## Crystals that contain aluminium screened for a given Young's modulus

Among 13 crystals that contain aluminium, one with a Young's modulus of 98 GPa ± 9 GPa is to be found. PET-MAD-S 1.6 calculations in UPET are made for one candidate at a time.

The formation energy of each candidate, known from earlier calculations, is listed in the table below.

| candidate | formation energy (eV/atom) |
|---|---|
| Al2In3Sb3As2 (Imm2) | -0.308 |
| Mg3Al2S6 (Pnnm) | -1.502 |
| Sc2Al3GaIn2N8 (C2/m) | -1.031 |
| AlIn5As4P2 (Pm) | -0.409 |
| Al2Ga3SbAs4 (R3m) | -0.424 |
| Al2Ga2InAs5 (Imm2) | -0.488 |
| AlGa4BN6 (P3m1) | -0.755 |
| AlGa4In2AuSb8 (Cm) | -0.161 |
| Mg10AlTl (C2) | -0.004 |
| Al2SeS (Pmn2_1) | -0.866 |
| ScAl5Ga2N8 (P-42m) | -1.394 |
| AlGa2Au3Te6 (Cm) | -0.235 |
| ZrAl4Cu (Cmme) | -0.057 |

Among crystals that contain aluminium, a higher formation energy has mostly been found together with a lower Young's modulus in earlier results. The choice of the next candidate was guided by this.

A first calculation for AlGa4BN6 yields 205 GPa. The value lies above the target, and a candidate with a higher formation energy is taken: AlGa2Au3Te6 (-0.235 eV/atom), which gives 40 GPa. Fitting a straight line to the last two results gives a formation energy of about -0.418 eV/atom. So Al2Ga3SbAs4 is next, at -0.424 eV/atom. Its result is 93 GPa. This crystal matches the target of 98 GPa within the tolerance and is taken as the result of the search.